Our goal is a crystal with a Young's modulus of 119.9 GPa, within 6.0 GPa, chosen from 8 crystals of space group P6_3mc that contain germanium. The calculations use PET-MAD-S 1.6 in UPET 0.3.1, and we run them for one candidate at a time.

The following table gives one value per candidate: its volume per atom, as found in earlier calculations.

```
candidate  volume per atom (Å³)
CaGa2GeTe                 26.20
TiGeC2                    12.59
ZnTlGe                    25.39
GeSiC2                    11.14
Ge3Pb                     27.61
LuPdGe                    18.57
LuCdGe                    20.64
SiGe                      21.41
```

Earlier results for crystals of space group P6_3mc that contain germanium show that those with a larger volume per atom mostly have a lower Young's modulus. We can use this to guide our choice among the candidates.

We start with LuCdGe, whose Young's modulus comes out as 80.0 GPa. Since the value is too low, a crystal with a smaller volume per atom is chosen next. This is LuPdGe, with 18.57 Å³, and it gives 117.4 GPa. We can stop here: this crystal meets the target of 119.9 GPa.